## Which biaxial strain in the (001) plane gives the target volume per atom for GaSb (zinc blende)

To find out which biaxial strain in the (001) plane brought the volume per atom of GaSb (zinc blende) to 29.1 Å³ (within 0.1 Å³), I did a series of calculations in the unnamed code with r2SCAN. Runs were possible at -2, -1, 0, +1 and +2 % and at no other settings.

The starting point was 0 %, and the run there gave 28.8 Å³. With the result too low, I used the fact that stretching a crystal usually gives it more volume to pick the side of the next step. +2 % gave 29.5 Å³. From a linear estimate based on the last two runs, the target lay at about +0.9 %. I used +1 %, the nearest setting available, and got 29.1 Å³. That was within the tolerance of the target, so the search stopped there.